This search determined the pressure at which the mean nearest-neighbour distance of BN (wurtzite) equalled 1.5486 Å within 0.0006 Å, using PBEsol in VASP. Only the settings 0, 3, 6 and 9 GPa were open to calculation.

A first calculation at 0 GPa yielded 1.5600 Å. It was known that pressure usually brings the atoms closer together. As the value was too high, 3 GPa was chosen next, and it gave 1.5560 Å. From the last two runs, a linear estimate placed the target at roughly 8.6 GPa. The nearest setting available was 9 GPa, which gave 1.5486 Å. With this value inside the tolerance, the search was complete after three runs.

The runs were entered in the following table in the order in which they were performed.

```
pressure (GPa)  mean nearest-neighbour distance (Å)
0                                            1.5600
3                                            1.5560
9                                            1.5486
```